For Ga2SiS (I-42d), the strain along [100] under uniaxial stress is varied until the volume per atom is within 0.01 Å³ of 21.18 Å³. The runs use r2SCAN+D4 in the unnamed code. The available settings are limited to -1, 0, +1 and +2 %.

A first run at 0 % yields 21.25 Å³. The last result is too high. Given that stretching a crystal usually gives it more volume, the search moves to −1 %. This setting yields 21.18 Å³. The value falls inside the tolerance, which ends the search.